### Finding a target maximum zone-centre phonon frequency without LO shift among crystals of space group Imm2 that contain sulfur

I looked among 16 crystals of space group Imm2 that contain sulfur for a maximum zone-centre phonon frequency without LO shift of 372 cm⁻¹, within 6 cm⁻¹. The maximum zone-centre phonon frequency without LO shift was calculated for one candidate after another, with MACE-MPA-0 in MACE. I start from the mean nearest-neighbour distances obtained in earlier calculations, which the table below gives for each candidate.

| candidate | mean nearest-neighbour distance (Å) |
|---|---|
| Cd3TeSeS | 2.6798 |
| Hf2SeS3 | 2.5714 |
| Mg3TeSeS | 2.5896 |
| Mn2CdSe2S | 2.5105 |
| SiGeSn2S8 | 2.3418 |
| Zn2CdTeS2 | 2.4654 |
| TaNbCS | 2.3245 |
| BaSrSn2S6 | 2.6660 |
| Mg2Zn2CdS5 | 2.4284 |
| NbPtSe2S2 | 2.4531 |
| Mg2HgSe2S | 2.5654 |
| ScGa2InS6 | 2.4140 |
| Mg7Se6S | 2.5658 |
| CdHg2Se2S | 2.6353 |
| CdHg2S3 | 2.5843 |
| NaGaCuS3 | 2.3455 |

For crystals of space group Imm2 that contain sulfur, earlier results indicate that a larger mean nearest-neighbour distance mostly goes with a smaller value of maximum zone-centre phonon frequency without LO shift, and I chose the candidates with this in mind. A first run for Mg2HgSe2S gives 310 cm⁻¹. The result lies below the target, so the next candidate was Mg2Zn2CdS5, with a smaller mean nearest-neighbour distance of 2.4284 Å. Its result is 370 cm⁻¹. This is the crystal sought, with a value that matches 372 cm⁻¹ within the tolerance.